The aim is to identify which of 9 crystals that contain phosphorus has a maximum atomic spin moment of 6.70 μB within 0.10 μB. Candidates are calculated one after another with PBE+U in VASP.

Earlier calculations provide the volume per atom for each candidate. These values are collected below.

| candidate | structure | volume per atom (Å³) |
|---|---|---|
| Gd3Al2Sb3P6 | I-43m | 26.47 |
| LaGd2Ni4P4 | Immm | 16.46 |
| Mn3NiP4O16 | Pm | 11.76 |
| Gd5Ni9As4P3 | P-6 | 15.96 |
| Mg2MnP2O8 | P2_1/c | 13.15 |
| EuRhP | P2_13 | 21.03 |
| Rb2Fe2P2O9 | P-1 | 18.45 |
| Eu6Pd6P17 | I-43m | 20.05 |
| MnCuPO4 | Cmcm | 11.22 |

For crystals that contain phosphorus, it is known from earlier results that a larger volume per atom is mostly accompanied by a larger maximum atomic spin moment. This trend is used to select the next candidate. As the first candidate, Rb2Fe2P2O9 is calculated, and its maximum atomic spin moment comes out as 4.21 μB. This result is below the target, so a crystal with a larger volume per atom is taken next: Gd3Al2Sb3P6, whose volume per atom is 26.47 Å³. It gives 7.05 μB. The last result exceeds the target. A candidate with a smaller volume per atom is therefore calculated: EuRhP (21.03 Å³), which yields 6.71 μB. The target is thereby met within the tolerance, and this crystal is taken as the one looked for.